Matching a target minimum direct gap within crystals of space group P-3m1

Among 13 crystals of space group P-3m1, we look for a minimum direct gap of 3.86 eV, within 0.10 eV, and run G0W0@LDA in ABINIT on one candidate at a time. The crystal structures stem from an earlier PBEsol relaxation.

For every candidate, we know the mean atomic mass in advance, as the table shows.

```
candidate  mean atomic mass (u)
MgBe2N2                      14
Sc2GaN3                      34
SrMg2Sb2                     76
Sc2InN3                      41
Cs2PtC2                      97
Rb2PtC2                      78
Cs2PdC2                      79
Sr3SeO2                      62
MgAl2C2                      20
K2PtC2                       59
SrMg2Bi2                    111
Sr3TeO2                      70
Sc2AlN3                      26
```

The search draws on earlier results for crystals of space group P-3m1, in which the minimum direct gap is mostly smaller where the mean atomic mass is higher. We begin with Sc2AlN3, which gives 3.00 eV. Since the value lies below the target, we choose a lower mean atomic mass and calculate MgBe2N2 (14 u), which gives 6.96 eV. A linear estimate from the last two results suggests a mean atomic mass of about 23 u. Among those left, MgAl2C2 is nearest, at 20 u. Its result is 3.83 eV. This crystal meets 3.86 eV, and the search concludes.